To find the pressure at which NbN (WC type) has a basal-plane product of resistivity and mean free path of 46.7 ×10⁻¹⁶ Ω m² (within 0.2 ×10⁻¹⁶ Ω m²), I did a series of PBEsol runs with GPAW. The set-up only allows runs at 0, 3, 6, 9 and 12 GPa, so I can't check any intermediate values.

At 3 GPa, the starting point, the result was 49.0 ×10⁻¹⁶ Ω m². Since the result is above the target and one run says nothing about the direction, I ran a second calculation at 0 GPa, which came to 50.3 ×10⁻¹⁶ Ω m². Going by a straight line through the two most recent runs, the target should lie near 8.3 GPa. I used the nearest available setting, 9 GPa, which gave 46.7 ×10⁻¹⁶ Ω m². That falls within the tolerance, so no further runs were needed.